The aim is to establish, by rigid-ion Morse calculations in LAMMPS, the share of Si replaced by Ge at which the lattice parameter b of Si3SnO8 (P2/m) equals 2.96 Å to within 0.01 Å. Calculations can only be run at the following settings: 0, 33.3, 66.7 and 100 %.

We began at 66.7 %, which gives 2.94 Å. The result falls short of the target, but one run cannot show the trend. A second run at 0 % gives 2.90 Å. That moved away from the target, so we went the other way, to 100 %, which gives 2.96 Å. This meets the target of 2.96 Å within tolerance. The search is complete after three runs.